Among 10 crystals that contain mercury, we look for one with an effective electron mass of 0.09 mₑ, within 0.02 mₑ. The effective electron mass is calculated with PBE using VASP 6.6.1, for one candidate after another.

Each candidate's band gap has been calculated before, and the values are summarised below.

\begin{tabular}{lrr}
\hline
candidate & structure & band gap (eV) \\
\hline
Zn2HgS3 & P6\_3mc & 0.6 \\
ZnGa4HgS8 & C2 & 1.6 \\
MgCd2HgSe4 & Pmm2 & 0.5 \\
MgZn3HgS5 & R3m & 0.9 \\
MgZn2Hg2S5 & Imm2 & 1.0 \\
K2Hg3Ge2Te8 & C2 & 0.7 \\
Rb3KHg2O4 & Amm2 & 2.0 \\
InHgAsS3 & Cc & 0.9 \\
CdHg3Sb4S8Cl4 & Pm & 1.1 \\
MgZnCdHgTe4 & Aem2 & 0.6 \\
\hline
\end{tabular}

Among crystals that contain mercury, earlier results show a general pattern: where the band gap is larger, the effective electron mass is mostly larger as well. This helps guide the search.

1. First we calculate K2Hg3Ge2Te8 and obtain 0.50 mₑ.
2. This is too high, so a crystal with a smaller band gap comes next: MgCd2HgSe4, with 0.5 eV. It gives 0.06 mₑ.
3. That is too low, so the next candidate should have a larger band gap: Zn2HgS3, at 0.6 eV. It gives 0.10 mₑ.

With this result the search ends: this crystal is the one that was looked for.